Calculations with r2SCAN in VASP are used to determine the thickness of a film with (110) faces at which the ionisation energy of GaAs (zinc blende) equals 5.207 eV, within 0.004 eV. The geometries were taken from an earlier relaxation carried out with PBEsol. The settings at which a calculation may be performed are restricted to 4, 6, 8 and 10.1 Å.

The first run, at 10.1 Å, gives 5.159 eV. The first run is made at an extreme setting and yields a value that is too low. The remaining settings all lie on one side of it, so 6 Å is chosen next. The result is 5.214 eV.

The target is bracketed by the runs at 6 Å and 10.1 Å. At 8 Å, which lies in between, a value of 5.204 eV is obtained. The required value, 5.207 eV, is reproduced within the tolerance, and the search is concluded.